### Target volume per atom of AlB2N3 (C2/m): determination of the pressure

Calculations with r2SCAN+rVV10 in VASP 6.6.1 determine the pressure at which the volume per atom of AlB2N3 (C2/m) comes to 10.276 Å³, within 0.020 Å³. Calculations are available only at 0, 0.5, 1, 1.5 and 2 GPa.

The first run, at 0.5 GPa, gives 10.147 Å³. The value so far is too low. Since pressure lowers the volume per atom, the next setting is 0 GPa, which gives 10.283 Å³.

The target 10.276 Å³ is met within the tolerance, which ends the search after two runs. Between the runs, interpolation gives 10.276 Å³ at about 0.026 GPa.